## Finding the thickness of a film with (110) faces that gives CdO (zinc blende) a chosen electron affinity

The question here is at which thickness of a film with (110) faces the electron affinity of CdO (zinc blende) reaches 5.238 eV, within 0.030 eV. We answer it with calculations using PBE+D3 in GPAW with local orbitals. All crystal structures were first relaxed with PBEsol, and the calculations were then done on those structures. Keep in mind that runs exist for 5.4, 7.2, 9 and 10.8 Å only.

At 7.2 Å, the first run gives 5.074 eV.

That is too low, and one run alone does not show which way to go, so a second run is made at 10.8 Å. It gives 5.257 eV. The result lies within the tolerance, and no further runs are needed.